# Screening crystals that contain phosphorus for a target formation energy

The question was which of these 11 crystals that contain phosphorus has a formation energy of -0.38 eV/atom, give or take 0.01 eV/atom. I ran the candidates one by one with MACE-MPA-0+D3(BJ) in MACE 0.3.16. The mean atomic mass is already known for every candidate. Here it is:

| candidate | mean atomic mass (u) |
|---|---|
| AlGa3P4 (R3m) | 45.0 |
| Al2In2Sb3P (Pmm2) | 85.0 |
| In2AsP (R3m) | 83.9 |
| Ga6As5P (P3m1) | 68.7 |
| AsP2H5O10 (P-1) | 16.8 |
| AlGaP2S8 (C2) | 34.6 |
| Ga2In2AsP3 (R3m) | 67.1 |
| Al2SbP (P3m1) | 51.7 |
| Al3Ga3Sb2As3P (P31m) | 65.8 |
| Al2AsP (R3m) | 40.0 |
| Al3SbP2 (Cc) | 44.1 |

Among crystals that contain phosphorus, a higher mean atomic mass mostly goes with a higher formation energy. That guides the choice here.

1. Al2SbP came first, with a result of -0.26 eV/atom.
2. The result was above the target. So I went to a lower mean atomic mass and chose Al3SbP2 (44.1 u). That gave -0.38 eV/atom.

This one fits, so I stopped here.